The search concerns BP (wurtzite): which pressure gives a maximum zone-centre phonon frequency without LO shift of 814 cm⁻¹, within 4 cm⁻¹? It is carried out with PBEsol in VASP 6.6.1. Only the settings 0, 4, 8 and 16 GPa can be used for runs.

First, 0 GPa is tried, giving 807 cm⁻¹. The result from the first run, made at one end of the settings, is too low. The search is thus confined to one side, and 8 GPa follows. The value obtained is 842 cm⁻¹. A run at 4 GPa follows, between 0 GPa and 8 GPa, whose results enclose the target. It gives 825 cm⁻¹. 0 GPa and 4 GPa are neighbouring settings. The target of 814 cm⁻¹ lies between their results, but neither is within the tolerance. The closest is 0 GPa, with 807 cm⁻¹. Linear interpolation between the two results puts the target at about 1.6 GPa.